### The biaxial strain in the (0001) plane that gives Ti (hcp) a chosen volume per atom

At which biaxial strain in the (0001) plane does the volume per atom of Ti (hcp) reach 17.11 Å³? A deviation of 0.02 Å³ is allowed. The runs use PBE in CP2K. The settings at which a calculation may be performed are restricted to -2.4, -1.6, -0.8 and 0 %.

The first run is at 0 %. It gives 17.42 Å³. So far the result was too high. It is known that stretching a crystal usually gives it more volume. That pointed to -0.8 % as the next setting. The run gave 17.26 Å³. A linear estimate from the last two runs points to about -1.55 %. The run at -1.6 % is the nearest possible. Its value is 17.10 Å³. The value is close enough to the target. No further runs are needed.

Here are all the runs described above. They are listed in the order they were made.

```
strain (%),volume per atom (Å³)
0,17.42
-0.8,17.26
-1.6,17.10
```